## The volume per atom of crystals of space group P3m1: picking a crystal that meets a target

Let us find, among 12 crystals of space group P3m1, one whose volume per atom is 19.9 Å³ within 0.8 Å³. We calculate the candidates one by one with SevenNet-0 in SevenNet 0.13.0. The candidates and their known mean atomic mass are as follows.

| candidate | mean atomic mass (u) |
|---|---|
| TiTaNbC3 | 59.63 |
| LaYO3 | 55.16 |
| Ga3SbN2 | 59.82 |
| Hg2AsBr | 139.00 |
| LuZnCuAs2 | 90.75 |
| Ca4SbAsSe | 62.28 |
| Ga3SbP2 | 65.48 |
| AuSbTe2 | 143.48 |
| Ga3SbAsP | 72.80 |
| CoNiPd | 74.68 |
| Ga2BAs3 | 62.50 |
| Ga3SbAs2 | 80.13 |

Among crystals of space group P3m1, a higher mean atomic mass has mostly gone with a larger volume per atom in earlier results, which tells us where to look.

1. The first candidate is CoNiPd. Its volume per atom comes out as 12.6 Å³.
2. This is too low, so a crystal with a higher mean atomic mass is chosen next: LuZnCuAs2, with a mean atomic mass of 90.75 u. It gives 19.3 Å³.

So this crystal is the one we were looking for.